## Which of the films with (11-20) faces that contain arsenic has the ionisation energy we want

Here we have 13 films with (11-20) faces that contain arsenic, and we want the one whose ionisation energy is 4.947 eV, within 0.040 eV. We'll compute ionisation energy candidate by candidate with WC in SIESTA. The geometries come from an earlier relaxation with PBEsol.

For each candidate, the band gap is already known from earlier calculations, as shown in the table.

```
candidate          crystal structure    film  band gap (eV)
Tl3AsSe3(11-20)                  R3m  14.7 Å            0.9
Ga5As4P(11-20)                   R3m   4.0 Å            1.7
AlGaSbAs(11-20)                 P3m1   8.4 Å            1.2
Ga5SbAs4(11-20)                  R3m   8.1 Å            0.9
GaAlAs2(11-20)                  P3m1   6.0 Å            0.8
GaIn4As5(11-20)                  R3m   8.5 Å            1.0
GaAs(11-20)                 wurtzite   8.0 Å            1.5
Al4GaAs2P3(11-20)                R3m   3.9 Å            2.0
GaIn2SbAs2(11-20)               P3m1   4.3 Å            1.5
Ga3AlAs4(11-20)                 P3m1  10.0 Å            1.3
CaCd2As2(11-20)                P-3m1   8.7 Å            0.6
AlAs(11-20)                 wurtzite   4.0 Å            2.0
AlGa4AsP4(11-20)                 R3m   7.8 Å            1.1
```

Earlier results for films with (11-20) faces that contain arsenic show that those with a larger band gap mostly have a higher ionisation energy. We can use that to guide the choice.

Starting with Ga3AlAs4(11-20), the result is 5.155 eV.

The value being too high, the search turns to GaIn4As5(11-20), which has a smaller band gap (1.0 eV). Its calculated value is 4.916 eV.

So this is the crystal we were looking for.